Runs at different values of the strain along [1-100] under uniaxial stress were performed with PBEsol in Quantum ESPRESSO 7.5 in order to bring the minimum direct gap of AlGa3O6 (R3) to 3.432 eV, within 0.009 eV. The settings accessible to the calculations are restricted to -2.4, -1.2, 0, +1.2 and +2.4 %.

The first calculation, at 0 %, gives 3.509 eV. With the value too high and the direction of change not yet known, a second setting, +2.4 %, is tried. This gives 3.345 eV. A linear estimate from the last two runs places the target at about +1.1 %. The calculation is therefore performed at +1.2 %, the closest available setting, and yields 3.430 eV. The result therefore agrees with the target of 3.432 eV within the tolerance, so no further runs were made. In total, three runs were required.